The question is this. At which biaxial strain in the (110) plane does the mean nearest-neighbour distance of SnO2 (rutile) reach 2.04 Å, within 0.01 Å? We answer it with calculations using PET-MAD-S 1.6 in UPET. The choice is restricted. Runs are possible at -2.4, -1.2, 0, +1.2 and +2.4 %, and not at values in between.

At 0 %, the starting point, the value comes out as 2.06 Å. Here the result is too high. Since stretching a crystal usually moves its atoms apart, we can tell where to look rather than guess. The next run uses −2.4 %, and it yields 2.02 Å. A straight line through the last two runs reaches the target at about −1.2 %. The nearest available setting is −1.2 %, which gives 2.04 Å. This meets the target of 2.04 Å within the tolerance. The search took three runs.